# Which of the crystals that contain tellurium reaches the target effective hole mass

The study searches 13 crystals that contain tellurium for one with an effective hole mass of 0.27 mₑ, within 0.01 mₑ. We compute the effective hole mass for one candidate after another, using HSE06 in the unnamed code.

From earlier calculations, the band gap of each candidate is known:

| candidate | band gap (eV) |
|---|---|
| MgGaInTe4 (I-4) | 2.14 |
| Li2HgPbTe4 (I-42m) | 0.64 |
| ZnCu2GeTe2Se2 (P1) | 0.99 |
| Li3VTe4 (P-43m) | 1.84 |
| Al2CuAgTe4 (I-42m) | 1.48 |
| Zn3Be3TeSe5 (Cm) | 2.89 |
| PbTe (rock salt) | 1.18 |
| Mg3Te2Se (Immm) | 1.14 |
| In4Cu4TeSe3S4 (P1) | 0.55 |
| NaZn2AlTe4 (I-42m) | 2.10 |
| Zn2GaAgTe4 (I-42m) | 1.62 |
| Zn2TeSe (P-4m2) | 1.98 |
| Pb2TeSe (P4/mmm) | 0.53 |

Earlier work on crystals that contain tellurium shows the effective hole mass mostly rising together with the band gap, so candidates with a larger band gap are expected to have a larger effective hole mass.

For PbTe, the first candidate, we obtain an effective hole mass of 0.12 mₑ. Since the value lies below the target, we choose a larger band gap and calculate Zn2GaAgTe4 (1.62 eV), which gives 0.28 mₑ. It is the crystal the search is after, so no further candidate is checked.